The aim was to find the biaxial strain in the (110) plane at which the band gap of ZnSnP2 (I-42d) reached 0.86 eV, within 0.03 eV. Each run was a PBEsol+D3 calculation in SIESTA 5.4.2. Only 0, +1, +2 and +3 % were available as settings for the runs.

A first run was made at +2 %, giving 0.67 eV. The value fell short of the target, and one run alone gave no direction. A run at +3 % followed and gave 0.50 eV. The straight line through the two latest points met the target at about +0.9 %. At +1 %, the nearest available setting, the result was 0.84 eV. This met the target within the tolerance. In all, three runs were made.